Finding the pressure at which NaYS2 (R-3m) reaches a given lattice parameter a

We searched for the pressure that brings the lattice parameter a of NaYS2 (R-3m) to 3.965 Å within 0.002 Å, using SCAN in VASP 6.6.1. The possible settings are 0, 0.5, 1 and 2 GPa, and no others.

The run at 1 GPa comes first and gives 3.946 Å. So far the result is too low, and pressure usually shortens the lattice parameters. The search therefore moves to 0 GPa, with 3.966 Å. That matches 3.965 Å within tolerance, so the search stops here, after two runs.